Zn6SeS5 (P3m1): density as controlled by biaxial strain in the (0001) plane

The aim is to find the biaxial strain in the (0001) plane at which Zn6SeS5 (P3m1) has a density of 4.487 g/cm³ (tolerance 0.009 g/cm³). Calculations were run with PBEsol in VASP 6.6.1. The available settings are limited to -3, -2, -1 and 0 %.

At 0 %, the starting point, the result is 4.426 g/cm³. The value so far is too low. Since stretching a crystal usually lowers its density, the next run used −1 %, which gave 4.487 g/cm³. The value is accepted, being within the tolerance, and the search ends.